The question is which of 10 crystals that contain sulfur has a refractive index of 3.40, within 0.04. It is answered by calculating the refractive index of the candidates one by one, with PBEsol in Quantum ESPRESSO 7.5.

Earlier calculations have provided the band gap of all candidates. They are collected in the following table.

```
candidate,structure,band gap (eV)
Ga2CdS4,I-4,2.16
MgSc2S4,spinel,1.46
Zn2SeS,P-4m2,1.55
Au6AsPS6,R3,1.33
La2MgS4,spinel,1.54
BeS,rock salt,0.97
Cs2TiAg2S4,P4_2/mcm,1.45
Mg3CdS4,P-43m,2.60
NaYS2,R-3m,2.15
Li3NbS4,P-43m,2.79
```

Earlier results for crystals that contain sulfur show that those with a larger band gap mostly have a lower refractive index. This is used to guide the choice of the next candidate.

The calculation is first made for MgSc2S4, giving 2.57. The value is too low. The next candidate is therefore Au6AsPS6, whose band gap of 1.33 eV is smaller, and 3.38 is found for it. With this crystal the target is reached, so no further candidates need to be calculated.